The task is to tune the biaxial strain in the (110) plane for GaP (zinc blende) until its volume per atom is 19.743 Å³, give or take 0.060 Å³. Each run is a PBEsol calculation in VASP. The available settings are -2, -1, 0, +1 and +2 %. No other values can be run.

At 0 %, the first run gives 20.071 Å³. The current result is too high. We know that stretching a crystal usually gives it more volume. So we move to -1 %. The result there is 19.784 Å³. The tolerance is met, and no further run is needed.